We search 13 crystals that contain niobium for a longitudinal speed of sound of 5.432 km/s, within 0.100 km/s. Each candidate is calculated in turn with PBEsol in VASP. The known mean atomic mass of the candidates is as follows.

| candidate | mean atomic mass (u) |
|---|---|
| TaNbW2O8 (Cmm2) | 64 |
| TiNb2B6 (R-3m) | 33 |
| NbSe (NiAs type) | 86 |
| NbCu2Ir (P4/mmm) | 103 |
| Nb2VCN2 (P-6m2) | 46 |
| LiNbO3 (cubic perovskite) | 30 |
| Nb3Pt (Pm-3n) | 118 |
| Nb2Al3Ni (P6_3/mmc) | 54 |
| Nb3Os (Pm-3n) | 117 |
| Nb6SiPb (Pm-3) | 99 |
| TiNbAl6 (C2/m) | 38 |
| NbS (NiAs type) | 62 |
| Nb2Cr2CN (P4mm) | 53 |

In earlier results for crystals that contain niobium, the mean atomic mass and the longitudinal speed of sound mostly move in opposite directions. A higher mean atomic mass thus points to a lower longitudinal speed of sound. This guides the choice.

First comes Nb2VCN2. Its result is 8.743 km/s. The value exceeds the target. A higher mean atomic mass is called for. Nb3Pt has 118 u and gives 5.429 km/s. The crystal matches the target within the tolerance. The search ends.